Our target is a lattice parameter a of 6.084 Å for LiGaAu (half-Heusler), within 0.003 Å, and the setting to vary is the share of Li replaced by Cu. Each run is a SevenNet-0 calculation in SevenNet. Only certain settings are open to the calculations here, namely 0, 6.25, 12.5 and 25 %.

The first run, at 6.25 %, gives 6.101 Å. The result lies above the target. To learn which way to move, we need a second point, so the next run is at 25 %. It comes out at 6.075 Å.

Drawing a straight line through the two most recent results puts the target near 18.5 %. We run at 12.5 %, the closest setting on offer, and get 6.090 Å. Neither 12.5 % nor 25 % will do, although the target of 6.084 Å sits between their results. These are neighbouring settings, so nothing in between is available. The best that can be offered is 12.5 %, at 6.090 Å, while a linear estimate places the ideal setting near 17.5 %.

For reference, all the runs are gathered in the table that follows, in the order they were made.

| share replaced (%) | a (Å) |
|---|---|
| 6.25 | 6.101 |
| 25 | 6.075 |
| 12.5 | 6.090 |